## Adjusting pressure to set the minimum optical phonon frequency of ScZnAlC2 (P-4m2)

The question is at which pressure the minimum optical phonon frequency of ScZnAlC2 (P-4m2) equals 93.12 cm⁻¹, to within 2.00 cm⁻¹. It is answered by PBEsol calculations carried out in VASP. Runs are available only at the following settings: 0, 4, 8 and 12 GPa.

The first run is made at 0 GPa and gives 78.22 cm⁻¹.

The initial run, at the outermost available setting, gave a value that is too low. One side of the range is left. 8 GPa is tried next and yields 101.69 cm⁻¹.

From a linear estimate the target lies at about 5.1 GPa. At 4 GPa, the nearest available setting, the value is 91.86 cm⁻¹.

This value lies within the tolerance around the target of 93.12 cm⁻¹, so the search stops here.